This search looks for the biaxial strain in the (0001) plane that brings the density of Sb2TeSe2 (R3m) to 5.967 g/cm³. A deviation of up to 0.009 g/cm³ is accepted. All runs use PET-MAD-S 1.6+D3(BJ) in UPET. Calculations could be carried out at -1, 0, +1 and +2 % and at no other settings.

At 0 %, the calculation yields 6.082 g/cm³. The result so far is too high. It is known that stretching a crystal usually lowers its density. The next run therefore uses +1 %. It gives 6.022 g/cm³.

The last two runs suggest, on a straight line, a setting of about +1.9 %. The closest available choice is +2 %, which gives 5.968 g/cm³. The result falls within the tolerance. In total, the search took three runs.